**Screening of crystals that contain oxygen for a target effective electron mass**

Among 8 crystals that contain oxygen, a crystal with an effective electron mass of 0.47 mₑ (tolerance 0.02 mₑ) is sought. Candidates are calculated one after the other with PBE+D3 using CP2K 2026.2. Earlier calculations have given the band gap for every candidate. These values are collected below.

```
candidate              band gap (eV)
Ba3Zn3As2TeO14 (P321)          2.055
SrBiSbO6 (P312)                1.434
MgZn3Cd2O6 (Cm)                0.569
Ga2InBiO6 (R-3)                1.720
La2LuAlO6 (C2/m)               3.725
LuBiO3 (P3m1)                  1.535
LaGaO3 (Imma)                  3.141
CaZnSn2O4 (I4mm)               1.569
```

In earlier results for crystals that contain oxygen, the band gap and the effective electron mass mostly rise together: a larger band gap is accompanied by a larger effective electron mass. The choice of candidates follows this trend.

The first crystal calculated is LuBiO3, with an effective electron mass of 0.34 mₑ. The value falls short of the target. Next, Ba3Zn3As2TeO14 is chosen for its larger band gap (2.055 eV), and 0.48 mₑ is obtained. The crystal looked for is thus identified, its result matching the target of 0.47 mₑ.